Among crystals of two elements, a crystal with the wanted maximum atomic spin moment

The task is to find, among 11 crystals of two elements, a crystal whose maximum atomic spin moment lies within 0.200 μB of 3.514 μB. Candidates are calculated one after the other with PBEsol in FLEUR MaX-R8.1. Before these calculations, the structures were relaxed with LDA.

Earlier calculations provide the density of states near the Fermi level for every candidate, as listed in the table.

```
candidate	DOS within 0.2 eV of the Fermi level (states/eV per atom)
MnFe (CsCl type)	1.07
CoAg (WC type)	1.15
GdN (rock salt)	0.07
TmZn (CsCl type)	3.76
FePd (CsCl type)	1.42
GdZn (CsCl type)	0.88
GdSc (CsCl type)	1.39
Fe4As (Pm-3m)	1.14
ErCd (CsCl type)	8.29
FeO (rock salt)	0.70
TmCd (CsCl type)	4.13
```

Since earlier results for crystals of two elements show that those with a higher density of states near the Fermi level mostly have a smaller maximum atomic spin moment, the density of states near the Fermi level of each candidate offered a guide to where its maximum atomic spin moment would lie.

The first candidate is CoAg, and its maximum atomic spin moment comes out as 1.759 μB. The result lies below the target. The next candidate therefore has a lower density of states near the Fermi level: GdN, at 0.07 states/eV per atom, which gives 6.909 μB. The last two results, joined by a straight line, point to a density of states near the Fermi level of about 0.78 states/eV per atom. Running FeO (0.70 states/eV per atom), the nearest remaining, gives 3.502 μB. This crystal is the one that was looked for, and the search ends after three runs.